Among 9 crystals that contain sulfur, we look for one with a minimum direct gap of 2.1 eV within 0.1 eV. The minimum direct gap is calculated for one candidate at a time with r2SCAN+D3(BJ) in VASP. The crystal structures had been relaxed beforehand with a different method, PBE. Below, each candidate is listed with its known mean atomic mass.

| candidate | mean atomic mass (u) |
|---|---|
| MgZnCdS3 (P3m1) | 49.71 |
| In4Te2SeS (Pm) | 103.19 |
| Ba2S3 (I4_1md) | 74.17 |
| ZnCd2S3 (I-4m2) | 64.40 |
| CdHgSeS (P3m1) | 106.01 |
| Zn5PbSe3S3 (P3m1) | 72.27 |
| MgZn4S5 (R3m) | 44.61 |
| In2SeS2 (C2) | 74.55 |
| K2Hg3Ge2S8 (C2) | 72.11 |

Among crystals that contain sulfur, a higher mean atomic mass mostly goes with a smaller minimum direct gap. This is known from earlier results. We use it to choose the next candidate. The search starts with ZnCd2S3, which gives 1.7 eV. This result is too low, so the next candidate should have a lower mean atomic mass. It is MgZnCdS3, with a mean atomic mass of 49.71 u, and gives 2.1 eV. The crystal therefore meets the target. No further candidates were examined.